### Finding the strain along [100] under uniaxial stress that gives SiSnC2 (P-4m2) a target volume per atom

At which strain along [100] under uniaxial stress does the volume per atom of SiSnC2 (P-4m2) come to 13.044 Å³, within 0.010 Å³? To answer this, PBE calculations are run in VASP at several settings. Runs are available only at the following settings: -1.6, -0.8, 0, +0.8 and +1.6 %.

At 0 %, the first calculation gives 13.175 Å³. So far the value is too high. It is known that stretching a crystal usually gives it more volume, and this points to −1.6 % as the next setting. The run there returns 13.041 Å³. With this result inside the tolerance, the workflow stops, having used two runs in total.